A screen of crystals that contain silicon for a chosen effective hole mass

To find a crystal with an effective hole mass of 0.979 mₑ (tolerance 0.050 mₑ) among 12 crystals that contain silicon, we calculated candidates individually with GFN1-xTB in tblite 0.8.0. Prior to these calculations, all structures were relaxed with PBE. As a starting point, the following table gives the band gap of each candidate from earlier calculations.

| candidate | structure | band gap (eV) |
|---|---|---|
| Si3N4 | P31c | 5.101 |
| Si5SnC6 | P3m1 | 2.073 |
| Si6PbC7 | R3m | 1.474 |
| ZrSi6C7 | R3m | 0.928 |
| Si9Ge | R3m | 0.385 |
| Si7GeC8 | P3m1 | 2.183 |
| Si7SnC8 | Cm | 2.316 |
| Si6GeC7 | R3m | 2.240 |
| ZrSi4C5 | R3m | 1.068 |
| Si13Ge | R3m | 0.408 |
| Si13Ge3 | Pm | 0.344 |
| Si7PbC8 | P3m1 | 1.346 |

For crystals that contain silicon, earlier results indicate that the effective hole mass is mostly larger where the band gap is larger. This served as a guide in the search. Starting with Si3N4, we obtain an effective hole mass of 2.410 mₑ. With the value above the target, we turned to Si7GeC8, whose band gap is smaller at 2.183 eV, giving 0.956 mₑ. Accordingly, this is the crystal being sought, found after two runs.